# The pressure at which Ta3VO10 (Pm) reaches a set density

This section looks for the pressure that gives Ta3VO10 (Pm) a density of 7.02 g/cm³, within 0.02 g/cm³. All runs use PBEsol in the unnamed code. Calculations are available only at 0, 2.5, 5 and 10 GPa.

The starting point is 0 GPa. There the value is 6.71 g/cm³. A result that is too low calls for a change of setting. The change is chosen because pressure raises the density. 5 GPa is taken next. It yields 6.88 g/cm³.

The last two runs define a straight line. It meets the target at about 9.1 GPa. The next run is at 10 GPa, the nearest available setting, and gives 7.03 g/cm³. The tolerance is met. The search took three runs in total.